### Pressure required for a given static permittivity of CsCl (CsCl type)

Question: at which pressure does the static permittivity of CsCl (CsCl type) reach 7.02, within 0.08? Calculations with PBEsol in VASP 6.6.1 are used to answer it. Runs are possible only at the following settings: 0, 0.5, 1, 1.5 and 2 GPa.

Run 1 is made at 0 GPa. Result: 8.31. The first run used the outermost setting and gave a value that is too high. Only settings on one side remain, so the next run uses 0.5 GPa. It gives 7.76. By a linear estimate through the last two points, the target lies at about 1.17 GPa. The next run uses 1 GPa and yields 7.35. A straight line through the two latest results gives about 1.40 GPa. The nearest setting that can be used is 1.5 GPa. It gives 7.03. This meets the target of 7.02 within the tolerance, and the search is complete after four runs.